I wanted to know at which biaxial strain in the (0001) plane the volume per atom of ZnSiN2 (P3m1) would come to 10.99 Å³, within 0.03 Å³. This was worked out with PET-OMAD-S calculations in UPET 0.3.1. Runs were possible only at the settings 0, +1.2, +2.4 and +3.6 %, so the calculations were limited to these values.

The search began at 0 %, with a result of 10.46 Å³. At this point the value was too low. From physics, stretching a crystal usually gives it more volume. Following this, +1.2 % was run next and gave 10.66 Å³. A straight line through the last two runs reached the target at about +3.2 %. The nearest available setting was +3.6 %, which gave 11.06 Å³. Because the target lay between the values at +1.2 % and +3.6 %, the next run was placed at +2.4 %, in between, and it gave 10.89 Å³. The search ended without a suitable setting. The target of 10.99 Å³ lay between the results for +2.4 % and +3.6 %, which are neighbouring settings, but neither result was within the tolerance. The closer one was +3.6 %, with 11.06 Å³, and a straight line between the two results reached the target at about +3.1 %.

The following table summarises the runs described above in the order in which they were performed.

```
strain (%)  volume per atom (Å³)
0                          10.46
1.2                        10.66
3.6                        11.06
2.4                        10.89
```